This section searches 9 crystals of space group P-42m for an elastic constant C13 of 132.24 GPa, with a tolerance of 4.00 GPa. The calculations use MACE-MPA-0 in MACE 0.3.16 and proceed candidate by candidate.

For each candidate, the mean nearest-neighbour distance is already known from previous calculations. The table below shows these values.

| candidate | mean nearest-neighbour distance (Å) |
|---|---|
| AlIn6BN8 | 1.922 |
| ScAl2GaN4 | 1.950 |
| ZrHf2MoO8 | 2.061 |
| AlGaIn2P4 | 2.449 |
| AlGaIn2N4 | 1.990 |
| Hf2TiNbO8 | 1.971 |
| AlGaB2N4 | 1.707 |
| AlGaIn2As4 | 2.545 |
| AlGaIn2Sb4 | 2.736 |

Among crystals of space group P-42m, a larger mean nearest-neighbour distance has in earlier results mostly gone together with a lower elastic constant C13. The search draws on this tendency.

1. The first candidate is ScAl2GaN4. Its elastic constant C13 comes out as 140.58 GPa.
2. Since the value is too high, the next candidate should have a larger mean nearest-neighbour distance. For Hf2TiNbO8 (1.971 Å), the result is 134.07 GPa.

The tolerance is satisfied. The search ends with this crystal.